# Matching a prescribed shear modulus within crystals of space group P-3m1

Which of 10 crystals of space group P-3m1 has a shear modulus of 54 GPa, to within 1 GPa? The shear modulus is obtained candidate by candidate from MEAM calculations in LAMMPS. The table below lists the volume per atom of each candidate, taken from earlier calculations.

```
candidate	volume per atom (Å³)
Fe3Co2Ni	11.6
NiPd	13.1
LiMg2	22.3
Co3Pd	12.2
Co5Cu	11.2
Ni2Pd	12.5
FeCo3	11.2
CoCu	11.5
NiPd5	14.2
Co2Cu	11.4
```

Earlier calculations on crystals of space group P-3m1 indicate that volume per atom and shear modulus mostly move in opposite directions: a larger volume per atom usually accompanies a lower shear modulus. The candidates are chosen accordingly.

1. The search begins with Ni2Pd, whose shear modulus comes out as 72 GPa.
2. This is too high, so a crystal with a larger volume per atom is taken next: NiPd5, whose volume per atom is 14.2 Å³. It gives 54 GPa.

This crystal is therefore the one sought, and the search ends.